Task: find the strain along [010] under uniaxial stress at which the volume per atom of Al8SbAs7 (Pm) reaches 23.34 Å³, within 0.03 Å³. Calculations use r2SCAN in VASP. The calculations cover -2.4, -1.2, 0, +1.2 and +2.4 %. No other settings are available.

First run, at 0 %: 23.63 Å³. The value so far is too high. Since stretching a crystal usually gives it more volume, the next setting is -2.4 %. It gives 23.32 Å³.

The target was 23.34 Å³. This result is within the tolerance, so the search stops. By interpolation, the setting for exactly 23.34 Å³ is about -2.25 %.